Which of 10 films that contain silicon has a work function of 4.259 eV, within 0.020 eV? The work function is calculated with PBE in the unnamed plane-wave code, one candidate at a time. Table: mean nearest-neighbour distance for each candidate, taken from earlier calculations.

\begin{tabular}{lrrr}
\hline
candidate & crystal structure & film & mean nearest-neighbour distance (Å) \\
\hline
Ti2Pt2Si3Ge(010) & – & 9 Å, Ge at the surface & 2.436 \\
SiGe2Pb(100) & Pmn2\_1 & 4.2 Å & 2.555 \\
WSi2(0001) & – & 9 Å, Si at the surface & 2.496 \\
WMoSi2Ge2(010) & Amm2 & 9.3 Å & 2.557 \\
CoIrSiGe(100) & P2\_1 & 9.4 Å & 2.388 \\
BaSi2(11-20) & CdI2 type & 6.1 Å & 2.773 \\
Si3SnC2(11-20) & P3m1 & 5.3 Å & 1.950 \\
WMoSi4(100) & C2/m & 12.2 Å & 2.577 \\
NiPtSiGe(010) & P2\_1/m & 5.4 Å & 2.325 \\
Co2NiSi6(100) & Immm & 3.8 Å & 2.296 \\
\hline
\end{tabular}

Earlier results for films that contain silicon show that those with a larger mean nearest-neighbour distance mostly have a smaller work function. This guides the choice of the next candidate. For the first candidate, Si3SnC2(11-20), the result is 4.633 eV. The result is too high. With a larger mean nearest-neighbour distance of 2.296 Å, Co2NiSi6(100) is next and gives 4.701 eV. The result for Co2NiSi6(100) moved away from the target, against the rule of thumb. So the mean nearest-neighbour distance is not all that counts, and the search goes on. Since the value is above the target, WSi2(0001) follows, its mean nearest-neighbour distance of 2.496 Å being larger. It returns 4.259 eV. This is the crystal sought. It was found after three runs.